## Adjustment of biaxial strain in the plane normal to [001] to obtain a given band gap in SiC (P6_3mc)

For SiC (P6_3mc), the biaxial strain in the plane normal to [001] is sought at which the band gap equals 1.96 eV, with a tolerance of 0.01 eV. The values are obtained from calculations with PBEsol in the unnamed plane-wave code. Only the settings -3, -2.25, -1.5, -0.75 and 0 % are accessible to calculation.

The search begins at 0 %, where the result is 2.12 eV. Because the initial run employed an extreme setting and its result exceeded the target, the search can continue in one direction only. The setting −0.75 % is taken next and yields 2.06 eV.

A straight line fitted to the last two values meets the target at approximately −2.00 %. The run at −2.25 %, the setting closest to this estimate, returns 1.92 eV. According to a linear estimate from the last two runs, the target lies at about −1.82 %. The calculation is carried out at −1.5 %, the nearest available setting, and produces 1.99 eV. No available setting reproduces the target of 1.96 eV within the tolerance. It lies between the results for the neighbouring settings −2.25 % and −1.5 %, of which −1.5 % comes closer, giving 1.99 eV. A straight line through the two results reaches the target at approximately −1.82 %.